We are looking for an effective hole mass of 0.530 mₑ, within 0.070 mₑ, among 12 crystals of space group Cm. The effective hole mass is calculated for one crystal at a time, with PBE in SIESTA.

We start from the minimum direct gap of the candidates, which earlier calculations provide:

| candidate | minimum direct gap (eV) |
|---|---|
| Be3HgS4 | 2.0 |
| Sc4InB2N7 | 0.9 |
| YSc2Ga3N6 | 1.0 |
| Sc3AlGa2N6 | 2.8 |
| Rb2BrClO6 | 3.6 |
| GaIn2BN4 | 0.3 |
| ZnPb4Te3S2 | 1.2 |
| Si3Pb2C5 | 1.1 |
| AlB5Sb6 | 0.7 |
| Al2In3As5 | 0.4 |
| Zn6TeS5 | 1.0 |
| K2BrClO6 | 3.6 |

Earlier results for crystals of space group Cm show that those with a larger minimum direct gap mostly have a larger effective hole mass. We use this to guide the choice.

First up is Be3HgS4, with a result of 0.658 mₑ. Since the result exceeds the target, the next candidate has a smaller minimum direct gap. This is ZnPb4Te3S2 (1.2 eV), which gives 0.851 mₑ. The value for ZnPb4Te3S2 went the wrong way. This shows that the minimum direct gap is only a rough guide. Since the result exceeds the target, the next candidate has a smaller minimum direct gap. This is AlB5Sb6 (0.7 eV), which gives 0.208 mₑ. Being below the target, the result points to a larger minimum direct gap. For Si3Pb2C5 (minimum direct gap 1.1 eV), the calculation gave 0.519 mₑ. This crystal fits the target, and the search is done.